Which volume per atom puts the pressure of Pb (fcc) at -0.5 GPa, within 0.2 GPa? Calculations with RPBE+D4 in the unnamed plane-wave code settle it. Runs are only available at 29.11, 30.323, 30.929 and 31.535 Å³.

Starting at 29.11 Å³: 2.4 GPa. The value is too high, and since a smaller volume means a higher pressure, the next run uses 30.929 Å³. It gives -0.6 GPa. Close enough to -0.5 GPa, so that ends the search after two runs.